PET-OMat-S calculations in UPET 0.3.1 are used to find the biaxial strain in the (010) plane at which HfTi2NiSi4 (Pm) has a density of 6.419 g/cm³, to within 0.020 g/cm³. Runs are limited to -3, -2, -1 and 0 %.

First run at 0 %: 6.241 g/cm³.

The last result is too low, and stretching a crystal usually lowers its density. The next run therefore uses -2 % and gives 6.379 g/cm³.

A straight line through the last two runs reaches the target at about -2.6 %. Nearest available setting: -3 %, giving 6.454 g/cm³.

The search ends without a match. -3 % and -2 % are neighbours among the available settings, and their results bracket 6.419 g/cm³ without either falling within the tolerance. Closest is -3 %, with 6.454 g/cm³. Linear interpolation puts the target at about -2.5 %.

Each run from the text above is listed below in the sequence in which it was done.

| strain (%) | density (g/cm³) |
|---|---|
| 0 | 6.241 |
| -2 | 6.379 |
| -3 | 6.454 |